Goal: find the biaxial strain in the (010) plane at which Ga2O3 (C2/m) has a minimum direct gap of 4.29 eV (±0.02 eV). All runs used HSE06 in the unnamed code. Runs are only available at -1.5, 0, +1.5 and +3 %.

At 0 % the result is 4.18 eV. That is too low, and one run doesn't tell which way to go, so I tried +3 %: 3.84 eV.

A linear estimate from the last two runs points to about -1.0 %, so I ran the nearest setting, -1.5 %: 4.30 eV. Close enough to 4.29 eV, so that ends the search after three runs.